Search log for ZnAg2SnS4 (I-4): which pressure gives a minimum direct gap of 1.01 eV, with a tolerance of 0.01 eV? Each point is an r2SCAN+rVV10 calculation in VASP. No relaxation was part of these runs. The structures had already been relaxed with HSE06. Runs can be done at 0, 2, 4 and 8 GPa only.

At 0 GPa, the first calculation returns 0.97 eV.

Since the opening run already used the extreme setting and fell short, the search can only move one way from here. Running 2 GPa next: 1.01 eV. Close enough to 1.01 eV. Done after two runs.